**Matching a target electron affinity within a set of sheets that contain tellurium**

Which of 9 sheets that contain tellurium has an electron affinity of 4.302 eV, to within 0.030 eV? To answer this, the electron affinity is calculated candidate by candidate with LDA, using Quantum ESPRESSO 7.5. All calculations start from crystal structures that had been relaxed beforehand with PBE+D3(BJ).

Earlier calculations provide the band gap for every candidate, and these values are collected in the table below.

| candidate | form | band gap (eV) |
|---|---|---|
| Sc2Te3 | 3 layers | 0.2 |
| Hf3TeSe5 | single layer | 0.3 |
| GaGeTe | 2 layers | 0.4 |
| In4Te2SeS | 2 layers | 0.8 |
| Sb2Te2Se | 3 layers | 0.2 |
| GaTe | turned 180°, Te over a hollow | 0.7 |
| Sb2Te3 | 2 layers | 0.4 |
| InTe | 3 layers | 0.5 |
| PtTe2 | single layer | 0.6 |

In earlier results for sheets that contain tellurium, those with a larger band gap have mostly shown a smaller electron affinity, and the selection of candidates relies on this.

1. We begin with Sb2Te2Se, and the calculation gives 4.717 eV.
2. This is too high, so the next candidate should have a larger band gap. We choose InTe, whose band gap is 0.5 eV, and obtain 4.570 eV.
3. To bring the value down toward the target, a crystal with a larger band gap is chosen next: PtTe2, at 0.6 eV, which gives 4.335 eV.
4. The result is above the target, so we continue with GaTe, a candidate with a larger band gap (0.7 eV), and obtain 4.306 eV.

This lies within the tolerance around the target of 4.302 eV, so this crystal is the one sought, found after four runs.